Problem: from 11 crystals that contain germanium, find a crystal with a mean nearest-neighbour distance of 2.3372 Å (tolerance 0.0400 Å). The mean nearest-neighbour distance is computed with MACE-MPA-0 in MACE 0.3.16 for one candidate at a time. Known mean atomic masses of the candidates:

```
candidate          mean atomic mass (u)
Ge3Sn2Pb3 (P3m1)                  134.6
CoNiSi2Ge2 (R3m)                   53.2
Ge3Sn3N8 (Pm)                      49.0
Ti3WSi2Ge2 (Pmmm)                  66.1
SiGe3 (P3m1)                       61.5
AlInSiGeO7 (P1)                    32.2
SiGeO4 (Cc)                        27.5
PtGe4 (P4/nbm)                     97.1
Ge7Pb (Pmm2)                       89.5
ScVGe4 (F222)                      64.4
Ta3Ge (Pm-3n)                     153.9
```

For crystals that contain germanium, earlier results indicate that a higher mean atomic mass mostly goes with a larger mean nearest-neighbour distance. The search uses this relation. First, PtGe4 is calculated, with a mean nearest-neighbour distance of 2.6390 Å. The last value is too high. Choosing a lower mean atomic mass leads to Ti3WSi2Ge2, with a mean atomic mass of 66.1 u, which gives 2.5871 Å. The value is too high. Moving to a lower mean atomic mass, we calculate Ge3Sn3N8, whose mean atomic mass is 49.0 u, and obtain 1.9042 Å. A linear estimate places the target near a mean atomic mass of 59.8 u. The next candidate is SiGe3 (61.5 u), the closest of those remaining, with a result of 2.4390 Å. Since the value exceeds the target, we turn to a crystal with a lower mean atomic mass, CoNiSi2Ge2 (53.2 u). Its result is 2.3394 Å. Since this value is within the tolerance of the target, the crystal is the one sought, found after five runs.